**Substitution energy across point defects in crystals that contain nickel**

There are 12 point defects in crystals that contain nickel to choose from. We want one whose substitution energy is 3.15 eV, to within 0.10 eV. The substitution energy is calculated for each candidate in turn, with VASP at the PBEsol level.

Earlier calculations cover the change in volume per atom of each candidate. The values are collected in this table.

| candidate | crystal structure | defect | change in volume (%) |
|---|---|---|---|
| Al5Ni2 | P6_3/mmc | Ag-doped, cell of 28 atoms | 3.26 |
| CoNiO2 | R-3m | Fe-doped, cell of 28 atoms | 0.20 |
| CaNi4Si2Pb | P-6m2 | Cu-doped, cell of 32 atoms | 0.42 |
| Al3CoNi2 | P-3m1 | Cu-doped, cell of 36 atoms | 0.72 |
| Co3NiSi8 | Pm-3m | As-doped, cell of 24 atoms | 1.07 |
| CaMgNi4 | F-43m | Cu-doped, cell of 24 atoms | 0.62 |
| CoNiSi2 | Pmmm | Pt-doped, −3.6% biaxial strain in the (100) plane, cell of 32 atoms | 2.94 |
| Ba6Ni5O15 | R32 | Co-doped, cell of 26 atoms | −0.11 |
| YNiBi | half-Heusler | Pb-doped, cell of 24 atoms | 0.32 |
| Al4CoNiRu2 | R-3m | Mo-doped, cell of 32 atoms | 1.04 |
| NiSi2 | fluorite | Ge-doped, cell of 24 atoms | 0.93 |
| CoNi3Si8 | Pm-3m | Zn-doped, cell of 24 atoms | 3.42 |

Among point defects in crystals that contain nickel, a larger change in volume per atom mostly goes with a higher substitution energy. This comes from earlier results. It helps us pick the next candidate.

First up is Fe-doped CoNiO2, with a substitution energy of −0.10 eV. The value falls short. Zn-doped CoNi3Si8 has a larger change in volume per atom, namely 3.42 %. We calculate it and get 3.21 eV. This crystal meets the target of 3.15 eV within the tolerance. We stop here, after two runs.